This search looked for a crystal among 12 crystals of space group C2/m that contain phosphorus whose density came to 8.502 g/cm³ within 0.200 g/cm³, calculating each candidate in turn with PBEsol in VASP. The mean atomic mass was already known for every candidate, as listed below.

| candidate | mean atomic mass (u) |
|---|---|
| YAg2PS4 | 58.0 |
| Mg6SbAsP2 | 40.4 |
| CdP2O6 | 30.0 |
| TaNb2P3 | 76.6 |
| BaSr3Li4P4 | 46.0 |
| TaP2 | 81.0 |
| MgBe2PN | 17.5 |
| Au4PIO4 | 101.0 |
| Mg2P2O7 | 20.2 |
| Sr4Mg2P3Cl3 | 49.9 |
| Ta2Nb3P5 | 79.5 |
| Bi2P2Te3 | 123.2 |

Earlier results for crystals of space group C2/m that contain phosphorus had shown that those with a higher mean atomic mass mostly had a higher density. This guided the choice of candidates. Calculation began with Au4PIO4, whose density came out at 9.972 g/cm³. Since the value was above the target, the search moved to a lower mean atomic mass with TaP2, at 81.0 u, which gave 8.632 g/cm³. This crystal met the tolerance, and the search stopped after two runs.